I looked for the biaxial strain in the (0001) plane at which TiO2 (P3_221) has a volume per atom of 20.21 Å³, allowing 0.02 Å³ either way, using PBE in the unnamed code. Please keep in mind that the runs are restricted to 0, +0.8, +1.6 and +2.4 %.

I began at 0 %, which gave 20.09 Å³. It is known that stretching a crystal usually gives it more volume. As the value was too low, the next run used +1.6 %, and the result was 20.30 Å³. Drawing a straight line through the last two results, one arrives at about +0.91 %. The closest setting available is +0.8 %, and it gave 20.20 Å³. As this is within the tolerance, no further runs were needed. The search took three runs in total.